## Search among crystals that contain zirconium for a set maximum zone-centre phonon frequency without LO shift

Using UPET with PET-MAD-S 1.6, we calculate the maximum zone-centre phonon frequency without LO shift of 10 crystals that contain zirconium one by one until one comes to 243.84 cm⁻¹, within 20.00 cm⁻¹.

For each candidate, the bulk modulus is known from earlier calculations and is shown below.

| candidate | structure | bulk modulus (GPa) |
|---|---|---|
| Zr3TiPt4Si4 | Pm | 171 |
| ZrTiSn2 | Pmn2_1 | 97 |
| ZrZn3 | Fm-3m | 90 |
| ZrV3Rh12 | Im-3m | 231 |
| ZrMoCN | P-3m1 | 253 |
| Zr3Sn3N8 | Imm2 | 200 |
| Zr2RuC | P6_3/mmc | 175 |
| ZrMoSiC | R3m | 188 |
| Zr4W3N7 | C2/m | 205 |
| Zr3HfN4 | R-3m | 211 |

Candidates are chosen using a trend seen in earlier results for crystals that contain zirconium. Those with a higher bulk modulus mostly show a higher maximum zone-centre phonon frequency without LO shift.

Starting with ZrMoSiC, we obtain 623.21 cm⁻¹.

Too high. The next choice is ZrZn3, whose bulk modulus of 90 GPa is lower, and its result is 204.99 cm⁻¹.

A straight line through the last two results puts the target at a bulk modulus of about 99 GPa. Of the remaining candidates, ZrTiSn2 comes nearest (97 GPa), and it gives 231.99 cm⁻¹.

This crystal falls within the tolerance and is therefore the match. The search took three runs.